Which of the 8 films that contain platinum has a work function of 5.8 eV, to within 0.1 eV? Calculations with r2SCAN in VASP 6.6.1 answer this, taking one candidate at a time. For each candidate, the mean nearest-neighbour distance is available from earlier calculations. The values are these:

| candidate | crystal structure | film | mean nearest-neighbour distance (Å) |
|---|---|---|---|
| CoPtSi2(010) | Pmc2_1 | 11.8 Å | 2.28 |
| Al3NiPt(11-20) | P3m1 | 6.2 Å | 2.45 |
| BaPtSi3(100) | I4mm | 4.4 Å | 2.62 |
| PdPtSiGe(100) | Pmn2_1 | 5.4 Å | 2.41 |
| Pt2Si(10-10) | P-62m | 22.5 Å | 2.40 |
| PtO2(001) | Pnnm | 6.3 Å | 1.95 |
| YPtSb(110) | half-Heusler | 11.5 Å | 2.77 |
| PtO(101) | P4_2/mmc | 10.7 Å | 2.02 |

Earlier results for films that contain platinum show that those with a larger mean nearest-neighbour distance mostly have a smaller work function. This guides the choice of the next candidate.

PdPtSiGe(100) is calculated first. Its work function is 4.7 eV. Too low. Next: PtO(101), with a smaller mean nearest-neighbour distance (2.02 Å). Result: 5.5 eV. The value is below the target, which calls for a smaller mean nearest-neighbour distance. PtO2(001), at 1.95 Å, gives 5.8 eV. With this result the crystal matches the target of 5.8 eV within the tolerance, and the search stops.